Target: a volume per atom of 11.663 Å³, within 0.003 Å³, for Mn3Ge (Cu3Au type). Setting varied: strain along [001] under uniaxial stress. Method: PBEsol in GPAW. Calculations are available only at -3, -1.5, 0, +1.5 and +3 %.

Run one, at 0 %: 11.674 Å³.

The value so far is too high. Since stretching a crystal usually gives it more volume, the next run uses -1.5 %, which gives 11.665 Å³. This matches the target within the tolerance. The search ends here, after two runs.